### Identifying, among crystals of space group I-4, a crystal of given minimum direct gap

Among 14 crystals of space group I-4, one with a minimum direct gap of 1.532 eV to within 0.100 eV is sought. Candidates are calculated one after another, using LDA in VASP. The calculations used structures previously relaxed with PBEsol.

The mean atomic mass of each candidate is already known and is listed below.

\begin{tabular}{lr}
\hline
candidate & mean atomic mass (u) \\
\hline
ScAl2InN4 & 33.7 \\
AlPS4 & 31.0 \\
YAlAg2H8 & 28.3 \\
Cd5Te4Se & 115.1 \\
AgAuRe2O8 & 67.1 \\
Ca2TiGeN4 & 32.1 \\
Cd4HgTe5 & 128.8 \\
GaInTe5 & 117.5 \\
Si5GeN8 & 23.2 \\
YScAg2H8 & 29.8 \\
CuAuRe2O8 & 63.4 \\
Al4GaAs5 & 55.2 \\
AlInCdTe4 & 109.2 \\
AlGaCdTe4 & 102.8 \\
\hline
\end{tabular}

Earlier results for crystals of space group I-4 show that those with a higher mean atomic mass mostly have a smaller minimum direct gap. This guides the choice of candidates. The first candidate is Cd4HgTe5, with a calculated minimum direct gap of 0.245 eV. With the value too low, the next choice is AgAuRe2O8, whose mean atomic mass of 67.1 u is lower. The calculation gives 1.062 eV. A straight line through the last two results places the target at a mean atomic mass of about 31.6 u. Of the remaining candidates, Ca2TiGeN4 comes closest, at 32.1 u, and gives 2.874 eV. From the last two results, a linear estimate locates the target at a mean atomic mass of about 58.0 u. Al4GaAs5, at 55.2 u, is the closest candidate left and gives 1.482 eV. With this result the target of 1.532 eV is met within the tolerance, and the search among the crystals ends here.